Identifying a crystal with a given band gap among crystals that contain boron

We sought to identify which of 13 crystals that contain boron has a band gap of 0.917 eV, to within 0.100 eV, by calculating the band gap of one candidate at a time with LDA in GPAW 26.7.0. All calculations were carried out on structures relaxed beforehand with r2SCAN. The mean atomic mass of every candidate is known in advance and is given in the following table.

```
candidate    structure  mean atomic mass (u)
AlB3P2N2            Cm                    19
GaBSbN          Pmn2_1                    54
AlBP2           Pmn2_1                    25
Al2PbB2O7          R32                    33
Ga2B2SbAsN2         Pm                    48
Ga2BAs2P          Imm2                    55
CdB2H8          P4_2nm                    13
AgBSe2           I-42d                    69
Hf3BN2            Immm                    96
Ga7BP8              Pm                    47
In3BN4           P-43m                    51
YScB4N6             Cm                    22
AlGaB4N6            Pm                    19
```

Earlier data for crystals that contain boron suggest that the mean atomic mass and the band gap vary in opposite directions: where the mean atomic mass is higher, the band gap is mostly smaller. The choice of candidates followed this pattern. For the first candidate, GaBSbN, the calculation gave 0.000 eV. The result lies below the target. The next candidate, Al2PbB2O7, has a lower mean atomic mass (33 u) and gave 4.296 eV. Joining the last two results by a straight line gives a mean atomic mass of approximately 50 u for the target. The candidate nearest to this, In3BN4 (51 u), returned 0.000 eV. Fitting a straight line to the last two results suggests a mean atomic mass of roughly 47 u. Ga7BP8, at 47 u, is the closest of the candidates left and gave 0.934 eV. This crystal thus satisfies the target of 0.917 eV and concludes the search.